### Target mean nearest-neighbour distance for CaTe (rock salt) and the pressure that yields it

The mean nearest-neighbour distance of CaTe (rock salt) depends on the pressure. Which pressure gives 3.114 Å, within 0.002 Å? LDA calculations in CP2K are used to find out. Runs are available only at 0, 0.5, 1 and 1.5 GPa.

First run: 1 GPa, giving 3.093 Å. Current value: too low. It is known that pressure usually brings the atoms closer together. That points to 0.5 GPa, which gives 3.103 Å. The last two runs, joined by a straight line, point to about -0.05 GPa. The closest available setting is 0 GPa, which gives 3.115 Å. 3.115 Å at 0 GPa is close enough to 3.114 Å. The search ends after three runs.